This memo reports a search for the pressure at which SrEuTi2O6 (I-42m) has a lattice parameter c of 7.8207 Å, to within 0.0030 Å. All runs use PBEsol in VASP. Only the following settings can be checked: 0, 2, 4 and 6 GPa.

First, at 0 GPa: 7.8416 Å. So far the value is too high, and pressure usually shortens the lattice parameters. On that basis 4 GPa is next. Outcome: 7.8004 Å. From the last two points, a linear estimate places the target at about 2.0 GPa. The run at 2 GPa, the closest setting, returns 7.8202 Å. The result meets the target (7.8207 Å) within tolerance. Search complete.